Which biaxial strain in the (0001) plane gives NaBiS2 (R-3m) a band gap of 1.22 eV? We accept any result within 0.01 eV. To find out, we run PBEsol calculations in VASP 6.6.1. Keep in mind that only a few settings are available. They are 0, +0.75, +1.5 and +2.25 %.

Let us start with 0 %. The result is 1.39 eV. The first run sat at one end of the range of settings, and its result came out too high. That leaves settings on one side only. The next run, at +0.75 %, gives 1.33 eV. Draw a straight line through the last two runs. It reaches the target at about +2.13 %. The nearest available setting is +2.25 %, which gives 1.21 eV. This value lies within the tolerance. The search ends after three runs.

Here are all the runs from this text, one per row, in the order they were made.

| strain (%) | band gap (eV) |
|---|---|
| 0 | 1.39 |
| 0.75 | 1.33 |
| 2.25 | 1.21 |